The target is a density of 6.37 g/cm³ for Sr2RuSnO6 (I4/m), with a tolerance of 0.01 g/cm³. The setting varied is strain along [110] under uniaxial stress, and each point is calculated with PBEsol in VASP. No settings other than 0, +1.5, +3 and +4.5 % can be run.

Starting from 0 % gives 6.44 g/cm³.

The current value is too high. It is known that stretching a crystal usually lowers its density. Accordingly, +3 % comes next and yields 6.34 g/cm³.

A linear estimate from the last two points gives about +2.1 %. The closest setting available, +1.5 %, gives 6.39 g/cm³.

Between the neighbouring settings +1.5 % and +3 %, the result crosses 6.37 g/cm³, but neither setting lands within the tolerance. The nearest result is 6.39 g/cm³, at +1.5 %. Interpolating linearly between the two gives about +2.1 % for the target.